Which of 12 crystals that contain magnesium has a formation energy of -0.4086 eV/atom, within 0.0900 eV/atom? We calculate the formation energy with PBEsol in VASP 6.6.1, one candidate at a time. The following table gives, for every candidate, the mean nearest-neighbour distance known from earlier calculations.

\begin{tabular}{lrr}
\hline
candidate & structure & mean nearest-neighbour distance (Å) \\
\hline
Mg3VN3 & Cmcm & 1.9512 \\
MgIn2SnO6 & P-6m2 & 2.0323 \\
MgAgPdSn & F-43m & 2.8324 \\
CaMg3Se4 & Pm-3m & 2.7883 \\
Mg2Cd2Te3S & Pmm2 & 2.6374 \\
Mg2TeSe & R-3m & 2.8107 \\
MgZn & Amm2 & 2.6824 \\
Ca3MgCdO5 & Imm2 & 2.2841 \\
Mg2ZrSnO6 & Fm-3m & 2.1726 \\
Y2MgO4 & I4/mmm & 2.0216 \\
Mg3WO6 & P2\_1/c & 1.9557 \\
Mg3Cd3Se2S4 & P3m1 & 2.5026 \\
\hline
\end{tabular}

Within crystals that contain magnesium, a crystal with a larger mean nearest-neighbour distance mostly also has a higher formation energy, according to earlier results. The choice of the next candidate rests on this.

The search starts with Ca3MgCdO5. Its formation energy is -2.5762 eV/atom. Since the result falls short of the target, the next candidate has a larger mean nearest-neighbour distance. We take Mg2TeSe (2.8107 Å) and find -1.0158 eV/atom. This result is too low, so we turn to a crystal with a larger mean nearest-neighbour distance: MgAgPdSn, whose mean nearest-neighbour distance is 2.8324 Å. It gives -0.4222 eV/atom. Here the result agrees with the target of -0.4086 eV/atom, which identifies this crystal as the one sought.